The net spin moment per atom of 10 crystals that contain cobalt is computed candidate by candidate at the PBE level in VASP 6.6.1 until a value of 0.927 μB within 0.050 μB is obtained. Earlier calculations provide the density of states near the Fermi level of every candidate, and these values are collected below.

| candidate | DOS within 0.2 eV of the Fermi level (states/eV per atom) |
|---|---|
| Fe2Co3Pt2 (I4/mmm) | 1.07 |
| Co8RhIr (P3m1) | 1.07 |
| TiCoCuPd (P4mm) | 0.44 |
| CoCu3 (Cu3Au type) | 1.06 |
| Co2NiIr (Pmm2) | 1.10 |
| FeCoPt (P3m1) | 1.15 |
| Hf4Co3Ni (Im-3m) | 0.88 |
| CoNiPt (I4mm) | 1.17 |
| MnCoSb (half-Heusler) | 0.59 |
| CoCu3 (Pmmm) | 0.87 |

Earlier results for crystals that contain cobalt show that a higher density of states near the Fermi level mostly goes with a larger net spin moment per atom, and this trend is used to guide the choice of candidates.

The first candidate, CoCu3 (Cu3Au type), yields a net spin moment per atom of 0.311 μB.

The result lies below the target, and the next candidate is therefore CoNiPt, whose density of states near the Fermi level is higher at 1.17 states/eV per atom. A value of 0.936 μB is obtained.

With this value, the target of 0.927 μB is reached, and this crystal was taken as the answer after two runs.